Using PBEsol in FLEUR MaX-R8.1, the effective electron mass was computed candidate by candidate to find, among 14 crystals of two elements, one at 0.36 mₑ within 0.02 mₑ. Prior to these calculations, the structures were relaxed with PBE.

Values of the band gap from earlier calculations were available for all candidates and are given below.

| candidate | band gap (eV) |
|---|---|
| TiO2 (I4_1/amd) | 2.1 |
| LiCl (rock salt) | 6.1 |
| PbSe (rock salt) | 0.4 |
| BN (wurtzite) | 5.0 |
| PbTe (rock salt) | 0.8 |
| RbF (rock salt) | 5.4 |
| AlN (zinc blende) | 3.2 |
| NaF (CsCl type) | 5.5 |
| MgTe (wurtzite) | 2.3 |
| HfO2 (I4_1/amd) | 4.3 |
| ZrO2 (fluorite) | 3.2 |
| MgCl2 (rutile) | 4.4 |
| SiC (zinc blende) | 1.3 |
| BAs (zinc blende) | 1.1 |

Among crystals of two elements, a larger band gap had mostly gone with a larger effective electron mass in earlier results, and this was used to select the next candidate.

The search started with MgTe and obtained 0.17 mₑ. The value lay below the target, and the search moved to a larger band gap. The candidate MgCl2, with a band gap of 4.4 eV, gave 0.36 mₑ. This crystal was therefore identified as the one sought, and the search ended after two runs.